Volume per atom of Ga5As2P3 (R3m) as a function of strain along [1-100] under uniaxial stress

At which strain along [1-100] under uniaxial stress does the volume per atom of Ga5As2P3 (R3m) come to 22.56 Å³, within a tolerance of 0.02 Å³? This is established through calculations with GFN1-xTB using tblite. For this purpose, computations are limited to the values -4.5, -3, -1.5 and 0 %.

At 0 %, the first run produces a value of 23.05 Å³. It is known that stretching a crystal usually gives it more volume. As the value at this stage is too high, the search proceeds to −1.5 %, which gives 22.88 Å³. A straight line through the last two runs reaches the target at about −4.3 %. The nearest available setting is −4.5 %, which gives 22.56 Å³. The target is thereby reached within the tolerance, and the search closes after three runs.